## Finding the strain along [110] under uniaxial stress that gives ZrHfCo4Si4 (P4/mmm) a chosen volume per atom

Calculations with PET-OMat-S in UPET are used to find at which strain along [110] under uniaxial stress the volume per atom of ZrHfCo4Si4 (P4/mmm) equals 13.589 Å³, within 0.020 Å³. Calculations are available only at 0, +1.2, +2.4 and +3.6 %.

Starting at +3.6 %, the result is 13.709 Å³.
So far the value is too high. It is known that stretching a crystal usually gives it more volume, and this points to +1.2 % as the next setting. The calculation there gives 13.543 Å³.
A straight line through the last two runs reaches the target at about +1.9 %. The nearest available setting is +2.4 %, which gives 13.628 Å³.
No available setting meets the target of 13.589 Å³. Its value lies between the results for the neighbouring settings +1.2 % and +2.4 %, but both miss the tolerance. The nearest is +2.4 %, at 13.628 Å³, and a linear interpolation places the target at about +1.8 %.

The following table gives every run mentioned above, listed in the order they were made.

| strain (%) | volume per atom (Å³) |
|---|---|
| 3.6 | 13.709 |
| 1.2 | 13.543 |
| 2.4 | 13.628 |